At which pressure does the volume per atom of SnS (rock salt) reach 23.7 Å³, within 0.1 Å³? Calculations with HSE06 in VASP 6.6.1 answer this. We are restricted to the settings 0, 1.5, 3 and 4.5 GPa, since these are the only ones for which calculations can be run.

The search starts at 0 GPa, where the calculation gives 24.3 Å³. It helps here to recall that pressure lowers the volume per atom. The value obtained so far is too high, so the next run uses 1.5 GPa, on the side this indicates, and yields 23.7 Å³. The result meets the target of 23.7 Å³ within the tolerance, which ends the search after two runs.